# Finding the biaxial strain in the (001) plane that gives In6Bi5Sb (Pmm2) the wanted density

For In6Bi5Sb (Pmm2), the density is to be brought to 8.197 g/cm³, within 0.008 g/cm³, by varying the biaxial strain in the (001) plane. Calculations with PBE in VASP supply the values. The accessible settings are limited to -1, 0, +1 and +2 %.

Run one is made at +1 % and gives 8.262 g/cm³. The value so far is too high. Since stretching a crystal usually lowers its density, the next setting is +2 %. It gives 8.195 g/cm³. The target was 8.197 g/cm³. This result is within the tolerance, so no further run is needed.